### A search over share of Ni replaced by Zn for the wanted Debye temperature of TiNi4SiO8 (F-43m)

The goal is a Debye temperature of 515.9 K for TiNi4SiO8 (F-43m), within 2.0 K. We look for the share of Ni replaced by Zn that gives it. The runs use PBEsol in the unnamed code. The catch is that runs exist for 25, 50, 75 and 100 % and for nothing in between.

We start at 50 %. The result is 544.4 K. That is too high. One run does not tell us which way to go, so we try 75 %. It gives 532.0 K. The value improved but has not reached the target. So we continue to 100 %, which gives 514.7 K. This is close enough. The run at 100 % gives 514.7 K. The search needed three runs.